Searching point defects in crystals that contain arsenic for a given change in volume per atom

Which of 10 point defects in crystals that contain arsenic has a change in volume per atom of -0.24 %, to within 0.04 %? The change in volume per atom is calculated with GFN1-xTB in tblite, one candidate at a time.

Each candidate has a known distance to the site's neighbours from earlier calculations. They are as follows.

```
candidate	crystal structure	defect	mean distance to neighbours (Å)
B6AsP5	Cm	10% Si	1.98
Al2In2AsP3	Pm	Te-doped, cell of 32 atoms	2.80
Al2Ga2AsP3	Pm	12.5% Pb, +3.6% biaxial strain in the (100) plane	2.75
Ga4As3P	R3m	Zn-doped, −0.5% biaxial strain in the (0001) plane, cell of 32 atoms	2.51
In5As4P	R3m	Sb-doped, cell of 30 atoms	2.79
B2AsN	P-4m2	25% S	1.92
Ga5InAs5P	P3m1	S-doped, cell of 36 atoms	2.48
Ga5As4P	I-4	Sn-doped, cell of 30 atoms	2.69
In3As2P	Pmm2	S-doped, cell of 24 atoms	2.60
GaIn4AsP4	R3m	Se-doped, cell of 30 atoms	2.67
```

In earlier results for point defects in crystals that contain arsenic, the change in volume per atom was mostly larger where the distance to the site's neighbours was larger. This rule, limited to point defects in crystals that contain arsenic, informs the selection. The search starts with Se-doped GaIn4AsP4, whose change in volume per atom comes out at 1.39 %. That is too high, so next comes a crystal with a smaller distance to the site's neighbours: B2AsN with 25% S, at 1.92 Å. It gives -0.27 %. This crystal is the one sought. The search is complete after two runs.